We sought the biaxial strain in the (010) plane at which the strain normal to the plane of NiPd2PtSi4 (Pm) reached 1.9 % to within 0.4 %, using SevenNet-0 calculations in SevenNet 0.13.0. Runs were possible only at -2, -1, +1 and +2 %.

The first run, at -2 %, gave 4.1 %.
So far the value had been too high. As a crystal that is stretched in a plane usually gets thinner across it, the search continued at -1 %, where the result was 2.1 %.
This met the target of 1.9 % within the tolerance after two runs in total.